Search over thickness of a film with (110) faces for a chosen mean nearest-neighbour distance of Rb2Se (antifluorite)

The question is which thickness of a film with (110) faces brings the mean nearest-neighbour distance of Rb2Se (antifluorite) to 3.41 Å, within 0.01 Å. Each run uses r2SCAN in the unnamed code. Only the settings 5.7, 11.5, 17.2 and 23 Å are available for runs.

The first run, at 23 Å, gives 3.45 Å. The first run used the extreme setting and gave a value that is too high, so only settings on one side remain. The next is 11.5 Å, which gives 3.41 Å. This is within tolerance of the target, 3.41 Å, and the search ends after two runs.